## Search over share of In replaced by Al for a target lattice parameter c in In6As5P (Cm)

Calculations with PBE in the unnamed plane-wave code were used to determine at which share of In replaced by Al the lattice parameter c of In6As5P (Cm) comes to 6.967 Å, within 0.030 Å. Runs are available at 0, 33.3, 66.7, 83.3 and 100 % and at no other settings, which means the setting in question can only be one of these.

The search begins at 66.7 %, where the result is 7.152 Å. Being too high, this value calls for a second run to settle the direction, made at 0 % and giving 7.531 Å.

Drawing a straight line through the two most recent points puts the target at roughly 99 %, and the run at 100 %, the nearest available setting, yields 6.968 Å. That is close enough to 6.967 Å to fall within the tolerance, and no further runs were needed.